Target for this search: a uniaxial stress of −1.025 GPa for Na2Ni3Pd3Ge4 (P6/mmm), within 0.100 GPa, set by choosing the strain along [0001] under uniaxial stress. The runs are done with PET-OMat-S in UPET 0.3.1. Runs are possible only at the following settings: -1, -0.5, +0.5 and +1 %.

A first run at +0.5 % comes out at 0.647 GPa. The value so far is too high. Because more stretching needs more tensile stress, the next run uses −0.5 %, which gives −0.633 GPa. Using a straight line through the two latest results gives about −0.81 %, and the run at −1 %, the nearest setting, gives −1.253 GPa. At this point the search stops with no setting inside the tolerance. For the neighbours −1 % and −0.5 % the results enclose −1.025 GPa, and the nearer one is −1 %, with −1.253 GPa. Drawing a straight line between the two results gives about −0.82 % for the target.